Calculations with PBEsol in VASP are used to find the biaxial strain in the (001) plane at which the net spin moment per atom of ZrNbVN3 (Imm2) equals 0.079 μB within 0.007 μB. Runs are restricted to -2.4, -1.6, -0.8 and 0 %, and the search is confined to these settings.

At 0 %, the first calculation gives 0.136 μB. The opening run, at the extreme setting, gave a value above the target. That leaves settings on a single side, and -0.8 % came next, with a result of 0.080 μB. This is within the tolerance. The search is complete after two runs.